Which of 9 crystals of space group P1 has a transverse speed of sound of 3.163 km/s, within 0.050 km/s? The transverse speed of sound is calculated for one candidate at a time with MACE-MPA-0+D3(BJ) in MACE. The table below lists the mean nearest-neighbour distance of each candidate, taken from previous calculations.

| candidate | mean nearest-neighbour distance (Å) |
|---|---|
| CaAlGa3O7 | 1.8468 |
| AlGa2In3N6 | 1.9750 |
| NaCa2LiSi2H2O8 | 1.6130 |
| MgZn5Hg2Te4S4 | 2.4630 |
| AlIn7O12 | 2.0751 |
| MgZn3Si2Ge2O12 | 1.7559 |
| GaInP6O18 | 1.5616 |
| Li2SnS2O | 2.1147 |
| YScSiGeO7 | 1.7745 |

The selection is guided by a trend seen in earlier results for crystals of space group P1: those with a larger mean nearest-neighbour distance tend to have a lower transverse speed of sound.

The first result, for AlGa2In3N6, is 3.306 km/s.

The result is too high, so a crystal with a larger mean nearest-neighbour distance is taken next: AlIn7O12, with a mean nearest-neighbour distance of 2.0751 Å. It gives 3.184 km/s.

This crystal therefore meets the requirement, and the search concludes after two runs.